For VW3 (Cmmm), we want a density of 16.196 g/cm³ (within 0.020 g/cm³) and ask which biaxial strain in the (001) plane gives it. Calculations with PBE in SIESTA were used to find out. Only the settings -1, -0.5, 0, +0.5 and +1 % were possible for the runs.

At 0 %, the result is 16.102 g/cm³.

So far the value is too low. We know that stretching a crystal usually lowers its density, so the next step was -0.5 %, which gave 16.191 g/cm³.

This is close enough to 16.196 g/cm³, and we are done after two runs.